The task is to identify, among 16 crystals of space group Pmm2 that contain platinum, a crystal whose density of states near the Fermi level equals 0.42 states/eV per atom within 0.03 states/eV per atom. Calculations are performed with PBE in VASP for one candidate at a time. The starting point is the volume per atom of the candidates, taken from earlier calculations and given in the following table.

| candidate | volume per atom (Å³) |
|---|---|
| Mn3NiPdPt | 14.31 |
| NiCu2Pt | 12.73 |
| CoNi3PdPt3 | 13.42 |
| Ga2Cd3Pt3 | 18.67 |
| KYPt2As2 | 22.46 |
| Mg3Pt3SnSb | 18.57 |
| Ta5NbPtIr | 17.34 |
| In2Cd3Pt3 | 18.94 |
| KLaPt2Sb2 | 27.09 |
| Fe3NiPdPt | 13.12 |
| PtRuW2 | 15.24 |
| Zn5Pt3 | 14.83 |
| MnCoPdPt | 13.95 |
| PtIrW2 | 15.33 |
| Cd3Pt3Sn2 | 21.59 |
| CoCuAuPt | 14.28 |

Among crystals of space group Pmm2 that contain platinum, a larger volume per atom has in earlier results mostly gone together with a lower density of states near the Fermi level. The search uses this to decide which candidate to try. The first candidate is NiCu2Pt, for which the density of states near the Fermi level comes out as 0.99 states/eV per atom. Since the result lies above the target, we turn to a crystal with a larger volume per atom, namely Cd3Pt3Sn2 at 21.59 Å³. It gives 0.37 states/eV per atom. To raise the value toward the target, a crystal with a smaller volume per atom is chosen next: In2Cd3Pt3, at 18.94 Å³, which gives 0.42 states/eV per atom. The search thus ends with In2Cd3Pt3, whose value of 0.42 states/eV per atom meets the target within the tolerance. It took three runs.